# Picking from crystals that contain chromium by net spin moment per atom

Which of these 10 crystals that contain chromium reaches a net spin moment per atom of 0.808 μB within 0.020 μB? Running them in turn with AM05 in SIESTA. Geometry came from an earlier relaxation with PBEsol, not with the method used here.

Each candidate already has a calculated density of states near the Fermi level. The values are below.

```
candidate,structure,DOS within 0.2 eV of the Fermi level (states/eV per atom)
TiCr2S4,C2/m,0.5
CrCuTe2,P-3m1,0.3
CrAgTe2,P-3m1,0.3
La2CrO4,I4/mmm,0.4
HfTaCrN3,Imm2,0.4
CrCo2Si,Heusler,0.6
NbCrO4,I-4m2,0.1
CrAuTe2,P-3m1,0.4
HfCr2CN2,I4/mmm,0.7
ZrHfCrN3,P3m1,0.3
```

Among crystals that contain chromium, earlier results link a higher density of states near the Fermi level to a larger net spin moment per atom in most cases. The choice follows this. Run 1 is NbCrO4. Its net spin moment per atom comes out at 0.488 μB. This is below the target, so a crystal with a higher density of states near the Fermi level is next: CrCuTe2, with 0.3 states/eV per atom. It gives 0.780 μB. Under target, so higher density of states near the Fermi level next. Candidate HfTaCrN3, density of states near the Fermi level 0.4 states/eV per atom. Result: 0.329 μB. Wrong direction with HfTaCrN3, despite its density of states near the Fermi level. Keep searching. Under target, so higher density of states near the Fermi level next. Candidate HfCr2CN2, density of states near the Fermi level 0.7 states/eV per atom. Result: 0.799 μB. This crystal is the one we wanted. Search done after four runs.